### Finding the pressure that gives Li3BiS3 (R3c) a chosen volume per atom

We want to know at which pressure the volume per atom of Li3BiS3 (R3c) comes to 15.618 Å³, allowing a deviation of 0.200 Å³. Calculations with r2SCAN in the unnamed plane-wave code give the answer. The set of allowed settings is limited to 0, 5, 10, 15 and 20 GPa.

We start at 0 GPa. This gives 19.988 Å³. We know that pressure lowers the volume per atom. With the current value too high, this points to 10 GPa as the next setting, which gives 16.035 Å³. The value moved toward the target, though not far enough. So we continue to 15 GPa, which gives 14.988 Å³. Neither 10 GPa nor 15 GPa gives a result within the tolerance, although 15.618 Å³ lies between their results and no setting exists between them. Of the two, 10 GPa is closer, with 16.035 Å³. If we draw a straight line between the two results, it meets the target at about 12.0 GPa.